For ScAl2 (cubic Laves) we set out to find the pressure at which its volume per atom reaches 16.42 Å³, within 0.07 Å³, by calculation with PBEsol in GPAW. The calculations could only be carried out at 0, 3, 6 and 9 GPa, so the answer has to be read from these settings.

The search opened with a run at 6 GPa, which gave 16.79 Å³. The value obtained so far was too high, and since pressure lowers the volume per atom, the search moved to 9 GPa, which gave 16.38 Å³. That is close enough to the target of 16.42 Å³, and no further runs were needed. By interpolation between the runs, exactly 16.42 Å³ corresponds to a setting of about 8.71 GPa.